What biaxial strain in the (0001) plane brings the effective hole mass of AlGaO3 (R3c) to 1.406 mₑ? We accept anything within 0.006 mₑ and find it with PBE calculations in Quantum ESPRESSO. The settings we can run are -3, -2, -1 and 0 %, and those are the only ones available to us.

A first run at 0 % gives 1.530 mₑ. Starting at the edge of the available settings gave a value above what we want. Nothing lies past that edge, so the search can only continue inward, with -2 %. That run gives 1.422 mₑ. Closer, but not there yet. Going further, to -3 %, gives 1.403 mₑ. This result is close enough to the target of 1.406 mₑ, which ends the search. Between the runs, we can interpolate: exactly 1.406 mₑ would come at about -2.84 %.